### Screening of crystals that contain tantalum by Young's modulus

A crystal with a Young's modulus of 130 GPa (tolerance 10 GPa) is sought among 14 crystals that contain tantalum. Each candidate is calculated in turn, using PET-MAD-S 1.6 in UPET.

For reference, the formation energy of each candidate, known from previous calculations, is tabulated here.

```
candidate,structure,formation energy (eV/atom)
Ta4RuOs3,C2,-0.2768
TaVN,P3m1,-0.9422
ZrTaSi2,P2_1/m,-0.7278
Ta5NbN6,Cm,-1.2990
HfTa2Nb4N7,Cm,-1.2820
TaNbC,P31m,-0.6587
ZrTiTa2Si3Ge,Pm,-0.3870
HfTaV4,R-3m,-0.0292
TaNb5P6,Imm2,-1.0942
TaNbTe8,P422,-0.3331
HfTaW2N4,Cm,-0.9401
Hf2Ta3C5,C2/m,-0.9051
TaSi7C8,R3m,-0.2591
ZrTaV4,Pmma,-0.0206
```

Previous results show that, for crystals that contain tantalum, the formation energies and Young's moduli mostly move in opposite directions: a higher formation energy goes with a lower Young's modulus. The choice was made accordingly. First run, Ta5NbN6: Young's modulus 421 GPa. Above target, hence a candidate with a higher formation energy: TaSi7C8 (formation energy −0.2591 eV/atom) gives 366 GPa. To bring the value down, ZrTaV4 is calculated (formation energy −0.0206 eV/atom, higher): 133 GPa. This matches the target within the tolerance, and the search ends with this crystal.